# The minimum direct gap of crystals of space group P3m1 that contain nitrogen: finding a suitable crystal

Among 10 crystals of space group P3m1 that contain nitrogen, we seek one whose minimum direct gap is 7.133 eV, to within 0.080 eV. Each candidate is calculated in turn with PBE0, using VASP. All structures entered the calculations in the form obtained from an earlier relaxation with PBE.

Each candidate's mean atomic mass is known already, and the table below lists it.

```
candidate   mean atomic mass (u)
YScAlN3                    33.81
MgSnN2                     42.76
Al3Ga2InN6                 34.94
GaInN2                     53.14
GaInBN3                    39.56
AlBN2                      16.45
YScGaN3                    40.93
ScAlGaN3                   30.61
YScInN3                    48.45
YScN2                      40.47
```

Earlier results for crystals of space group P3m1 that contain nitrogen show that those with a higher mean atomic mass mostly have a smaller minimum direct gap. This guides the choice of the next candidate.

The search starts at GaInN2, whose calculated minimum direct gap is 1.953 eV. The result falls short of the target. We therefore turn to AlBN2, whose mean atomic mass is lower at 16.45 u, and obtain 7.095 eV. The result matches the target of 7.133 eV within the tolerance, so this is the crystal we were looking for.